## Selecting from crystals that contain oxygen by elastic constant C12

Search over 12 crystals that contain oxygen for an elastic constant C12 of 151.96 GPa, within 5.00 GPa. One rigid-ion Morse calculation per candidate, run in LAMMPS 22 Jul 2025.

Earlier calculations give the volume per atom of each candidate:

```
candidate,volume per atom (Å³)
ZrCoO3 (R-3),12.00
SiGeO4 (I-4m2),9.58
BaCaSn2O6 (P4/mmm),13.48
TiO2 (I4_1/amd),11.41
CrCuSn2O6 (R3),10.87
SrMgO2 (R-3m),12.95
Al2Si2O7 (Fd-3m),8.60
SiGeO4 (F-43m),18.86
GeO2 (R32),20.27
ZnGeO3 (R-3),9.73
Ba6SiSnO10 (I-42m),17.94
BaSnO3 (cubic perovskite),14.04
```

The choice of candidates follows a trend seen earlier for crystals that contain oxygen. Those with a larger volume per atom mostly have a lower elastic constant C12. Starting with SiGeO4 (I-4m2): 229.58 GPa. Above target. Next is BaSnO3, with a larger volume per atom of 14.04 Å³: 97.52 GPa. A straight line through the last two results puts the target at a volume per atom of about 12.20 Å³. Nearest remaining: ZrCoO3 (12.00 Å³), which gives 115.75 GPa. Too low. ZnGeO3, whose volume per atom is 9.73 Å³, is smaller in volume per atom and gives 150.29 GPa. The result is close enough to 151.96 GPa, and the search ends with this crystal.